The task is to identify, from 11 crystals that contain bismuth, a crystal whose minimum direct gap equals 0.30 eV within 0.07 eV. I proceed candidate by candidate, calculating the minimum direct gap with PBE+D3(BJ) in VASP. The table below gives the mean atomic mass of every candidate, which was known before the search began.

| candidate | structure | mean atomic mass (u) |
|---|---|---|
| LiBiH4O4 | P2/m | 28 |
| Bi2Sb2Te4SeS | Cm | 128 |
| BiSbS3 | Pnma | 85 |
| NaBiS2 | R-3m | 74 |
| LiBiSO | P4/nmm | 66 |
| Bi2Sb2Te3S3 | R3m | 114 |
| BiSeCl | Pnma | 108 |
| BiSBr | Pnma | 107 |
| Bi2As4Te8Se | Cm | 121 |
| BiSbS2I2 | Pmc2_1 | 108 |
| Bi3As3Te4Se2 | P3m1 | 127 |

In earlier results for crystals that contain bismuth, the mean atomic mass and the minimum direct gap have mostly moved in opposite directions, a higher mean atomic mass going with a smaller minimum direct gap. I follow this trend in picking the next candidate.

1. I began with Bi3As3Te4Se2, for which the minimum direct gap comes out as 0.19 eV.
2. Since the value falls short of the target, the next candidate should have a lower mean atomic mass. I chose Bi2Sb2Te3S3 (114 u) and obtained 0.42 eV.
3. On a linear estimate, the target corresponds to a mean atomic mass of about 121 u. Among the candidates not yet tried, Bi2As4Te8Se is closest with 121 u. Its result is 0.28 eV.

That matches the target of 0.30 eV, and the search among the crystals is complete.